For Ir (fcc), the question is which pressure gives a volume per atom of 14.30 Å³, with a tolerance of 0.04 Å³. The runs use PBE in the unnamed plane-wave code. Calculations are available only at -2, -1, 0, 0.9, 2.1, 4.5, 9, 22.5 and 30 GPa.

The calculation at 0 GPa, the first in the series, gives 14.50 Å³.

So far the value is too high. It is known that pressure lowers the volume per atom, and this points to 9 GPa as the next setting. The calculation there gives 14.15 Å³.

By a linear estimate from the last two runs, the target lies at about 5.14 GPa. The closest setting that can be used is 4.5 GPa, and it gives 14.32 Å³.

That is close enough to the target of 14.30 Å³, and the search stops here.